### Choice of pressure for a required mean nearest-neighbour distance in Na3SbO3 (I-43m)

We need the pressure that brings the mean nearest-neighbour distance of Na3SbO3 (I-43m) to 2.097 Å, within 0.003 Å. Runs are made with PBEsol in Quantum ESPRESSO 7.5. Results can be obtained only for 0, 3, 6 and 9 GPa.

The first run is at 0 GPa. It gives 2.154 Å.

Current result: too high. From physics, pressure usually brings the atoms closer together. So the search moves to 6 GPa. Result: 2.112 Å.

By a straight line through the last two results, the target lies at about 8.1 GPa. Closest setting: 9 GPa. It gives 2.095 Å.

This is within the tolerance. The search ends after three runs.